Which of 12 films with (010) faces has an ionisation energy of 6.2 eV, within 0.1 eV? Candidates were calculated one at a time with PBEsol in VASP.

The candidates, with their band gap from earlier calculations, were as follows.

| candidate | crystal structure | film | band gap (eV) |
|---|---|---|---|
| HfTiSe4(010) | Pc | 6.5 Å | 1.03 |
| MgZn3SeS3(010) | Cm | 5.8 Å | 2.70 |
| Sc5Al5In10As4N16(010) | – | 8 Å, As at the surface | 1.05 |
| Ga3SbAs2(010) | Imm2 | 18.5 Å | 0.49 |
| Ge5Te3S2(010) | Cm | 4.0 Å | 1.36 |
| Al2GaInS6(010) | Cm | 3.7 Å | 1.43 |
| MgCd3Se2S2(010) | Cm | 8.4 Å | 1.84 |
| MgZn2CdS4(010) | Cm | 7.8 Å | 2.52 |
| GaIn3As2P2(010) | Cm | 6.2 Å | 0.41 |
| ZrHfO4(010) | Pc | 10.5 Å | 3.92 |
| Cd3HgTe4(010) | Cm | 9.2 Å | 1.37 |
| In4SbAsP2(010) | Cm | 10.7 Å | 0.77 |

The candidates were ordered using earlier results for films with (010) faces: in those, a larger band gap mostly meant a higher ionisation energy.

First, MgCd3Se2S2(010) was calculated: 6.0 eV.

Since the value fell short of the target, MgZn2CdS4(010), with its larger band gap of 2.52 eV, was taken next, giving 6.2 eV.

That result was within the tolerance, and the search among the crystals ended with this one.